At which biaxial strain in the (001) plane does the mean nearest-neighbour distance of NiSi2 (fluorite) reach 2.3377 Å, within 0.0007 Å? We answer this with PBEsol calculations in VASP. Calculations are available only at -1.5, -0.75, 0, +0.75 and +1.5 %.

We begin at +1.5 % and obtain 2.3415 Å. The current value is too high, and stretching a crystal usually moves its atoms apart. The search therefore moves to +0.75 %, with 2.3377 Å. This is within tolerance of the target, and no further runs are needed.